Which of 14 crystals that contain arsenic has a longitudinal speed of sound of 3.633 km/s, within 0.100 km/s? We answer this by calculating candidates one by one with SevenNet-l3i5 in SevenNet.

The following table gives the volume per atom of the candidates, as found in earlier calculations.

| candidate | volume per atom (Å³) |
|---|---|
| In6SbAs3P2 (Pm) | 29.6 |
| In3AgAs2Se2 (P-4m2) | 29.3 |
| Sc6AsN5 (P31m) | 16.0 |
| Hf3As2 (C2/m) | 19.6 |
| Ga4In2SbAs4P (Pm) | 26.1 |
| Sr2Sc2As2C (P-6m2) | 25.0 |
| Al2In4As3P3 (P3m1) | 26.0 |
| Ba2As2O5 (P2_1/c) | 18.7 |
| Ba2Sc2As2C (P-6m2) | 26.9 |
| Zn2Ge2As3P (C2) | 22.7 |
| Ga3SbAs2 (P3m1) | 25.6 |
| B4AsP3 (Amm2) | 12.3 |
| Nb3V3As2 (R32) | 15.4 |
| Cd2Si2SbAs3 (C2) | 26.3 |

The choice is guided by a trend seen in earlier results for crystals that contain arsenic: a larger volume per atom mostly comes with a lower longitudinal speed of sound.

The search opens with Ga3SbAs2, whose longitudinal speed of sound is 4.077 km/s.

Being above the target, this points to a larger volume per atom, so we try Ba2Sc2As2C at 26.9 Å³. It yields 4.104 km/s.

Contrary to the rule of thumb, Ba2Sc2As2C takes us further from the target. The volume per atom alone does not decide the outcome. Since the result is too high, we move to In3AgAs2Se2, whose volume per atom of 29.3 Å³ is larger. Its result is 3.639 km/s.

This is the crystal we wanted, and the search ended after three runs.